Among 8 crystals of space group Cm that contain tellurium, we look for one with an effective hole mass of 0.276 mₑ, to within 0.010 mₑ. Calculations use r2SCAN in VASP, one candidate per run. All structures used here come from a prior relaxation with PBEsol.

The candidates and their minimum direct gap, as found in earlier calculations, are these:

```json
[
  {"candidate": "In4Te2SeS", "minimum direct gap (eV)": 0.63},
  {"candidate": "Mg2ZnCdTe4", "minimum direct gap (eV)": 2.00},
  {"candidate": "Ge5Te4S", "minimum direct gap (eV)": 0.47},
  {"candidate": "Hg4Te2SeS", "minimum direct gap (eV)": 1.44},
  {"candidate": "Ge2Bi2Te4Se", "minimum direct gap (eV)": 0.47},
  {"candidate": "Hf3TeSe4S", "minimum direct gap (eV)": 1.37},
  {"candidate": "InSbTe2Se", "minimum direct gap (eV)": 0.56},
  {"candidate": "ZnCd3Te4", "minimum direct gap (eV)": 1.36}
]
```

Earlier results for crystals of space group Cm that contain tellurium point to a trend. A larger minimum direct gap mostly comes with a larger effective hole mass, so we pick candidates accordingly.

Candidate one: Ge5Te4S. Result: 0.056 mₑ. Because the result is too low, In4Te2SeS is calculated next. Its minimum direct gap of 0.63 eV is larger, and it yields 0.239 mₑ. That's too low, so next is a crystal with a larger minimum direct gap: ZnCd3Te4, at 1.36 eV. It gives 0.282 mₑ. This crystal meets the target, and the search ends after three runs.